The maximum zone-centre phonon frequency without LO shift of crystals that contain tin: locating a chosen value

Among 16 crystals that contain tin, the aim is to find one with a maximum zone-centre phonon frequency without LO shift of 1074 cm⁻¹, within 20 cm⁻¹, by calculating the maximum zone-centre phonon frequency without LO shift with PET-OMat-S in UPET for one candidate after another. The following table gives the known mean atomic mass of each candidate.

```
candidate         structure  mean atomic mass (u)
Sr3HfSn2S9             Cmmm                  64.5
MnAuSn         half-Heusler                 123.5
Y2InPdSn4            P4/mmm                 109.2
Si3Ge3Sn2C2              Cm                  56.4
Ni3CuAu2Sn6           P-3m1                 112.2
Si2GeSnO8                C2                  31.3
Nb3Ru3Si2GeSn            Pm                  82.9
GaNiSn                 I4mm                  82.4
Sn5Te4Se               R-3m                 118.3
NiAgSn               I4/mmm                  95.1
Ge7SnPb6                 C2                 133.6
CsSnBr3                Pnma                  98.3
Si4Ge4SnC               R3m                  53.4
Ge5SnN8                R-3m                  42.4
GeSnTeS                 R3m                  87.8
LiMnSnO4             Pmc2_1                  34.9
```

Earlier results for crystals that contain tin show that those with a higher mean atomic mass mostly have a lower maximum zone-centre phonon frequency without LO shift, which guides the choice among these candidates.

Calculated first, CsSnBr3 gives 163 cm⁻¹. The value falls short, so the choice falls on a lower mean atomic mass: LiMnSnO4 (34.9 u) yields 669 cm⁻¹. That is too low, so a crystal with a lower mean atomic mass comes next: Si2GeSnO8, whose mean atomic mass is 31.3 u. It gives 1060 cm⁻¹. The crystal thus meets the target within the tolerance, and the search ended.